## Which of the crystals that contain silicon has the wanted density

Question: which of 13 crystals that contain silicon has a density of 6.4 g/cm³, within 0.3 g/cm³? The density is calculated with PBE in VASP 6.6.1, one candidate at a time. Below, the mean atomic mass of each candidate, known in advance.

\begin{tabular}{lr}
\hline
candidate & mean atomic mass (u) \\
\hline
SiSn (zinc blende) & 73.4 \\
Mg8Si2GeSn (I4/mmm) & 36.8 \\
NiRu3Si4 (R3) & 59.3 \\
Hf4Ni4SiGe3 (P-43m) & 99.6 \\
LaMnSi2 (Cmcm) & 62.5 \\
Ta2CrSi6 (C222) & 64.7 \\
Al3SiB5 (Amm2) & 18.1 \\
CoPt2RuSi4 (Pm) & 82.8 \\
Si5Ge (I-4m2) & 35.5 \\
Si2PbN4 (I-42d) & 45.6 \\
RbScSiO4 (P6\_3) & 31.8 \\
Zr4CoNi3Si4 (Pm) & 59.4 \\
Si2Ge3Sn (Cm) & 65.5 \\
\hline
\end{tabular}

Since a higher mean atomic mass has mostly meant a higher density for crystals that contain silicon in earlier results, the next candidate is picked by its mean atomic mass. The search starts with NiRu3Si4, which gives 7.7 g/cm³. To come down, the next choice is Si2PbN4, whose mean atomic mass of 45.6 u is lower. It gives 6.3 g/cm³. That matches the target of 6.4 g/cm³, so this is the crystal sought, found after two runs.